The aim is to determine the share of S replaced by Te for which Cs4SnS4 (P-43m) attains a mean nearest-neighbour distance of 2.9511 Å, within a tolerance of 0.0200 Å. The calculations are carried out in UPET with PET-OMAD-S. Calculations are available only at the following settings: 0, 25, 50, 75 and 100 %.

The search begins at 50 %, where the result is 3.0356 Å.

The value is too high, and one run alone does not indicate how the setting should change. A second calculation at 75 % yields 3.0745 Å.

The direction of the last step was wrong. A run on the opposite side, at 25 %, gives 2.9638 Å.

This lies within the tolerance around the target of 2.9511 Å, and the search ends after three runs.